Matching a wanted elastic constant C33 with one of the crystals that contain vanadium

The task: among 11 crystals that contain vanadium, find one with an elastic constant C33 of 674 GPa, within 20 GPa. Each candidate takes a SevenNet-0 calculation in SevenNet, run one after another. Earlier calculations give the formation energy of each candidate:

```json
[
  {"candidate": "VMo7N8 (P3m1)", "formation energy (eV/atom)": -0.56},
  {"candidate": "YVRu2 (P4/mmm)", "formation energy (eV/atom)": -0.29},
  {"candidate": "ZrNbV2N4 (P4/mmm)", "formation energy (eV/atom)": -1.08},
  {"candidate": "VMnAs2 (P-3m1)", "formation energy (eV/atom)": -0.35},
  {"candidate": "ZrTaVN3 (P-6)", "formation energy (eV/atom)": -1.01},
  {"candidate": "VAl2Mo5 (P-4m2)", "formation energy (eV/atom)": -0.25},
  {"candidate": "Ti4V2CN (P-3m1)", "formation energy (eV/atom)": -0.61},
  {"candidate": "VWN2 (P-3m1)", "formation energy (eV/atom)": -0.72},
  {"candidate": "HfTaVN3 (P-6)", "formation energy (eV/atom)": -1.03},
  {"candidate": "Hf2Ti2VN5 (R3m)", "formation energy (eV/atom)": -1.59},
  {"candidate": "VFeC (P3m1)", "formation energy (eV/atom)": -0.26}
]
```

Earlier results show a rule for crystals that contain vanadium: if the formation energy is higher, the elastic constant C33 is mostly lower. The choice follows this rule.

We start with VFeC. Its elastic constant C33 comes out as 263 GPa.

Too low. We pick a crystal with a lower formation energy, ZrNbV2N4 (-1.08 eV/atom), and get 683 GPa.

This crystal meets the target within the tolerance, and the search ends after two runs.